Finding the strain along [0001] under uniaxial stress that gives BP (wurtzite) a target volume per atom

Search over strain along [0001] under uniaxial stress for BP (wurtzite), target volume per atom 11.41 Å³ within 0.02 Å³, using PBEsol in the unnamed code. The settings are limited to -3.6, -2.4, -1.2 and 0 %.

The first setting, 0 %, gives 11.54 Å³.

The result so far is too high, and stretching a crystal usually gives it more volume. -2.4 % is therefore next and gives 11.30 Å³.

A straight line through the last two runs reaches the target near -1.3 %. The nearest available setting is -1.2 %, which gives 11.42 Å³.

That meets the target of 11.41 Å³ within tolerance after three runs. Search complete.